Reaching a target band gap in NbAlO4 (C2/m) by varying the strain along [010] under uniaxial stress

This study searches for the strain along [010] under uniaxial stress that brings the band gap of NbAlO4 (C2/m) to 6.307 eV, to within 0.005 eV, using PBE0@PBE calculations in GPAW 26.7.0. Structural relaxation was carried out in advance with r2SCAN, and the values were calculated for those structures. Runs can be performed at -1.6, -0.8, 0, +0.8 and +1.6 %, and at no settings in between.

The search begins at 0 %, with a result of 6.278 eV. This is too low, and a single run does not show which direction to go, so a second run is made at -0.8 %. It gives 6.304 eV. The value of 6.304 eV at -0.8 % satisfies the target of 6.307 eV, and the search is complete after two runs.